This page tracks a search for the biaxial strain in the (0001) plane that brings the volume per atom of ZnS (P6_3mc) to 19.579 Å³ within 0.020 Å³, with each run done in LAMMPS at the Stillinger-Weber level. The settings open to us are -2.25, -1.5, -0.75 and 0 %, and no runs are possible in between.

The search begins at −0.75 %, where the value is 19.625 Å³. Our current value is too high. Physics points the way here: stretching a crystal usually gives it more volume. Following that, we moved to −2.25 % and obtained 19.407 Å³. Because the runs at −2.25 % and −0.75 % lie on either side of the target, we run at −1.5 % next and obtain 19.511 Å³. No available setting gives a result within the tolerance. The target, 19.579 Å³, falls between what −1.5 % and −0.75 % produce, and these two are neighbours in the range. Of them, −0.75 % comes closest at 19.625 Å³. Interpolating linearly between the two results puts the target at roughly −1.05 %.

Here is the full list of runs from this page, kept in the order we ran them.

```
strain (%)  volume per atom (Å³)
−0.75                     19.625
−2.25                     19.407
−1.5                      19.511
```